## Searching crystals that contain chlorine for a target volume per atom

Search over 14 crystals that contain chlorine. Target volume per atom: 20.725 Å³ within 0.900 Å³. Each candidate is a separate PBE calculation in VASP. The table lists the mean atomic mass of all candidates, known beforehand.

```
candidate    structure  mean atomic mass (u)
Ti4HCl            P2/m                    38
Cs4RbBr2Cl3     P4/mmm                    88
LaCeCl6            P-6                    61
CrBrCl          P4/nmm                    56
LiCuCl2         P4/mmm                    35
Li2ICl            R-3m                    44
Mg2BiCl            R3m                    73
NaLiCl2           R-3m                    25
SnPbPCl           P2/m                    98
NaCaLaCl6         P312                    46
Ag3BrCl2         P-6m2                    79
CsPbBrCl2       P4/mmm                    98
Mg2CdPCl3       P4/mmm                    43
FeCl2           rutile                    42
```

Earlier results for crystals that contain chlorine show a trend. Those with a higher mean atomic mass mostly have a larger volume per atom. This guides the choice of the next candidate.

The first candidate is Ti4HCl. Its volume per atom comes out as 14.352 Å³. The result is below the target. LaCeCl6 has a higher mean atomic mass (61 u) and is tried next. It gives 26.960 Å³. Linear estimate: mean atomic mass about 50 u. Closest left: NaCaLaCl6, at 46 u. Value: 29.505 Å³. The rule of thumb fails for NaCaLaCl6. Other factors besides the mean atomic mass matter. The search continues. Next comes Mg2CdPCl3, chosen for its lower mean atomic mass of 43 u because the last result was too high, and it yields 21.926 Å³. The result is above the target. FeCl2 has a lower mean atomic mass (42 u) and is tried next. It gives 20.978 Å³. This crystal fits. The search is complete after five runs.